The task is to pick out, from 10 aluminium vacancies, one with a defect formation energy of 2.701 eV within 0.400 eV. The candidates are calculated singly with PBE in VASP 6.6.1.

We already have the outward shift of the neighbours for all candidates from earlier work, as follows.

| candidate | crystal structure | defect | mean outward shift of neighbours (Å) |
|---|---|---|---|
| MgAl2O4 | spinel | Al vacancy, cell of 27 atoms | 0.208 |
| ZnAl2O4 | spinel | Al vacancy, cell of 27 atoms | 0.195 |
| Al6Cu | C2/m | Al vacancy (next to 10 Al and 2 Cu), cell of 27 atoms | -0.055 |
| AlInSbAs | Pmm2 | Al vacancy, cell of 31 atoms | -0.289 |
| InAlN2 | P3m1 | Al vacancy (site 1 of 3), cell of 35 atoms | 0.419 |
| MgZnAl4O8 | F-43m | Al vacancy, cell of 27 atoms | 0.203 |
| Al2Ga2GeO8 | Cm | Al vacancy (4-fold site), cell of 25 atoms | 0.190 |
| AlGaCu2O4 | P-3m1 | Al vacancy, cell of 31 atoms | 0.167 |
| Al3Pt2 | P-3m1 | Al vacancy (6-fold site), cell of 29 atoms | -0.034 |
| La2AlCo2As | P4mm | Al vacancy, cell of 23 atoms | 0.078 |

In earlier results for aluminium vacancies, those with a larger outward shift of the neighbours have tended to show a higher defect formation energy, and we use that to choose the next candidate. Starting with the Al vacancy in MgZnAl4O8, we get a defect formation energy of 11.467 eV. Too high. Going to a smaller outward shift of the neighbours, we tried the Al vacancy in AlInSbAs (-0.289 Å) and got 2.697 eV. This is the one we were looking for, found after two runs.